# Searching among crystals with the cubic perovskite structure for a chosen mean nearest-neighbour distance

Here we search among 8 crystals with the cubic perovskite structure for a crystal with a mean nearest-neighbour distance of 2.17 Å, give or take 0.02 Å. Each candidate is calculated separately with HSE06 in VASP 6.6.1. We already know the mean atomic mass for all candidates, and it is listed below.

```
candidate	mean atomic mass (u)
TiGeO3	34
BaTiSe3	84
YGaO3	41
BaTiO3	47
GeSnO3	48
BaTiS3	56
LaYO3	55
LaGaO3	51
```

For crystals with the cubic perovskite structure, earlier results suggest that a higher mean atomic mass usually goes together with a larger mean nearest-neighbour distance. This gives us a useful hint about which candidate to try next. A first calculation for BaTiS3 gives 2.60 Å. The result is too high. Following our rule, we turn to TiGeO3, which has a lower mean atomic mass of 34 u, and obtain 2.08 Å. From a linear estimate based on the last two results, the target lies at a mean atomic mass of about 38 u. Among those left, YGaO3 is nearest (41 u) and gives 2.05 Å. For YGaO3 the rule of thumb fails, since the value moved away from the target. We keep in mind that the mean atomic mass is not all that counts and continue. Since the result is too low, the next candidate should have a higher mean atomic mass. GeSnO3, at 48 u, gives 2.17 Å. Since this result falls within the tolerance, we have found the crystal that matches 2.17 Å, after four runs.